I searched 8 crystals of 5 elements for a band gap of 2.380 eV, allowing 0.100 eV. The calculations were made with PBE in Quantum ESPRESSO, one candidate after another. The known values of mean atomic mass for the candidates are these:

```
candidate      structure  mean atomic mass (u)
AlGa3In4SbN7          Pm                  57.2
ZnCdSn2PbSe5          Cm                 101.7
Zn3Sn2PbAs3P3       Pmm2                  79.9
HfSiGeSnO8            P2                  43.8
NaLiTiCu2Se4       P-42m                  57.9
KLiNbSbO6             R3                  35.7
Fe2CoNiPt3Rh          Pm                 114.7
RbSrLaTeO6         F-43m                  53.6
```

To choose the next candidate, I relied on earlier results for crystals of 5 elements: those with a higher mean atomic mass mostly show a smaller band gap. The first calculation, for Fe2CoNiPt3Rh, gave 0.000 eV. This value is too low. A lower mean atomic mass was called for, so I chose NaLiTiCu2Se4, at 57.9 u, which gave 1.261 eV. To bring the value up, the next crystal needed a lower mean atomic mass. I took HfSiGeSnO8, with 43.8 u, and the result was 2.360 eV. That result identifies the crystal I was looking for, and no further candidates were examined.